The goal here is to find the pressure at which Sr6TeCN2 (P4/mmm) has a mean nearest-neighbour distance of 2.666 Å, within 0.005 Å. We answer this with PET-OMAD-S, using UPET 0.3.1. You may choose only among 0, 1.5, 3 and 6 GPa, since no other settings can be run.

The first run, at 0 GPa, gives 2.695 Å.
At this point the value is too high. It is known that pressure usually brings the atoms closer together, so the search moves to 3 GPa. The result there is 2.642 Å.
A straight line through the last two runs reaches the target at about 1.6 GPa. The nearest available setting is 1.5 GPa, which gives 2.667 Å.
This is within the tolerance, so the search ends after three runs.